Candidates: 11 crystals that contain silicon. Target: a minimum direct gap of 4.5 eV, within 0.2 eV. Method r2SCAN, code GPAW 26.7.0, one candidate per run. All calculations start from structures previously relaxed with PBE.

The mean atomic mass of each candidate is already known and is listed below.

| candidate | mean atomic mass (u) |
|---|---|
| SnSiO4 (I-4) | 35.1 |
| Cd2SiGeO6 (R3) | 42.2 |
| SiGe7 (P3m1) | 67.1 |
| HfSi3O8 (P2/m) | 32.6 |
| SnSiO4 (F-43m) | 35.1 |
| Si3Sn (R3m) | 50.7 |
| Ca2TiSiO6 (Fm-3m) | 25.2 |
| SiC (wurtzite) | 20.0 |
| Si11Pb (Cm) | 43.0 |
| SiGe (Imm2) | 50.4 |
| HfSi2Ge3N8 (Pm) | 40.3 |

Trend from earlier results, limited to crystals that contain silicon: higher mean atomic mass, mostly smaller minimum direct gap. Candidates are picked accordingly.

Starting with Si3Sn gives a minimum direct gap of 0.5 eV. This is too low, so the next candidate has a lower mean atomic mass: SiC, with 20.0 u. It gives 4.5 eV. It matches the target of 4.5 eV. Search complete after two runs.